We determine at what biaxial strain in the (0001) plane the volume per atom of Pb4Te2SeS (R3m) comes to 29.555 Å³ within a tolerance of 0.040 Å³. The calculations are carried out with LDA in VASP 6.6.1. Runs are available at 0, +1, +2 and +3 % and at no other setting.

The first run, at 0 %, gives 29.293 Å³. As the current result is too low and stretching a crystal usually gives it more volume, the search continues on the side this indicates, with +2 %. That run gives 29.785 Å³. A linear estimate based on the two latest runs puts the target near +1.1 %. Running at +1 %, the nearest available setting, we obtain 29.545 Å³. That is close enough to the target, so the search stops at this point, having taken three runs.